For GeSn (Pmna), the aim is a mean nearest-neighbour distance of 2.5678 Å, within 0.0006 Å, and the biaxial strain in the (001) plane needed for it is sought through calculations with PET-OMAD-S in UPET 0.3.1. Runs could be performed at -0.5, 0, +0.5 and +1 % and at no other settings.

A first calculation at 0 % gives 2.5632 Å. The value so far was too low. Since stretching a crystal usually moves its atoms apart, the next run moved to +0.5 %, which gave 2.5664 Å.

Further along, at +1 %, the value becomes 2.5696 Å, the previous step having been too short. For the neighbouring settings +0.5 % and +1 %, the results fall on either side of 2.5678 Å and both lie outside the tolerance. +0.5 % is the closer, with 2.5664 Å. A straight line between the two results meets the target at about +0.72 %.